## Search over share of Zr replaced by Hf for a set lattice parameter a in ZrN (NiAs type)

This search looks for the share of Zr replaced by Hf giving ZrN (NiAs type) a lattice parameter a of 3.185 Å, with a tolerance of 0.001 Å. Each run is a PBE calculation in CP2K. We can run at 0, 5.56, 12.5 and 25 % and at no other settings.

We begin at 12.5 %, which gives 3.182 Å. That is too low, and one run does not show which way to go, so a second run is made at 5.56 %. It gives 3.185 Å. This meets the target of 3.185 Å to within the tolerance, and the search ends.